Target: an ionisation energy of 5.125 eV for ZnSnAs2 (I-42d), within 0.009 eV. Variable: thickness of a film with (110) faces. Method: r2SCAN in GPAW 26.7.0. Runs are available only at 4.1, 6.2, 8.3 and 10.3 Å.

Run 1 at 10.3 Å yields 5.095 eV. The first run used the setting at one end of the range, and its value came out too low. That leaves only the settings on one side, so 6.2 Å is tried next. It gives 5.130 eV. This is within tolerance. The search ends.